A search of films with (11-20) faces for a given surface energy

The target is a surface energy of 0.42 J/m², within 0.07 J/m², among 10 films with (11-20) faces. Calculations with PBE in VASP 6.6.1 were done for one candidate at a time. The mean nearest-neighbour distance of each candidate is already known from earlier calculations and is listed in the table below.

```
candidate,crystal structure,film,mean nearest-neighbour distance (Å)
Mg3Se2S(11-20),P3m1,4.2 Å,2.443
MgHg4S5(11-20),R3m,6.3 Å,2.490
MgZn4Te5(11-20),R3m,4.4 Å,2.613
YScO3(11-20),P3m1,5.3 Å,2.049
InSb(11-20),wurtzite,7.0 Å,2.858
Y2ScAlN4(11-20),R3m,8.2 Å,2.130
Al3PtIr(11-20),P3m1,6.3 Å,2.504
TaC(11-20),P6_3mc,3.4 Å,2.015
KInS2(11-20),R-3m,5.9 Å,2.682
ZnSiN2(11-20),R3m,4.6 Å,1.754
```

The choice of candidates was guided by earlier results for films with (11-20) faces, in which a larger mean nearest-neighbour distance is mostly accompanied by a lower surface energy. First, ZnSiN2(11-20) was calculated, and the result is 1.27 J/m². As this is too high, a crystal with a larger mean nearest-neighbour distance was needed, and YScO3(11-20), at 2.049 Å, gives 1.31 J/m². For YScO3(11-20) the value went the wrong way, which shows that the mean nearest-neighbour distance does not decide everything. The search carries on from here. Since the result is too high, I moved to Mg3Se2S(11-20), whose mean nearest-neighbour distance is larger at 2.443 Å, and this gives 0.39 J/m². With 0.39 J/m², Mg3Se2S(11-20) is close enough to 0.42 J/m², and the search finished after three runs.